Finding a crystal with a set ionisation energy among films that contain nitrogen

Goal: find among 11 films that contain nitrogen a crystal whose ionisation energy is 5.95 eV, within 0.06 eV. Each candidate was calculated separately with PBE+D3(BJ) in SIESTA. The structures used here had been relaxed beforehand with PBE.

Each candidate's band gap had been calculated earlier. These values are given below.

| candidate | crystal structure | film | band gap (eV) |
|---|---|---|---|
| Si3N4(0001) | P6_3/m | 5.9 Å | 2.202 |
| AlGaPN(11-20) | R3m | 5.3 Å | 0.653 |
| AlN(10-10) | wurtzite | 8.1 Å | 2.581 |
| GaIn2As2N(100) | I-4m2 | 4.0 Å | 0.287 |
| ZnSiN2(100) | Pna2_1 | 10.6 Å | 2.046 |
| LiPN2(110) | I-42d | 6.4 Å | 2.969 |
| Ga2InN3(010) | Cm | 15.0 Å | 0.774 |
| SrMg2N2(11-20) | P-3m1 | 3.6 Å | 0.681 |
| SiGeN2O(010) | Cm | 9.0 Å | 1.695 |
| InAlN2(100) | Pna2_1 | 8.6 Å | 1.024 |
| Sn3N4(0001) | P6_3/m | 3.5 Å | 1.214 |

Earlier results for films that contain nitrogen showed that those with a larger band gap mostly have a higher ionisation energy. This guided the choice of candidates.

The search began with SiGeN2O(010). Its ionisation energy was 6.43 eV. This was too high, so a crystal with a smaller band gap came next: Sn3N4(0001), whose band gap is 1.214 eV. It gave 5.94 eV. This crystal met 5.95 eV, which ended the search after two runs.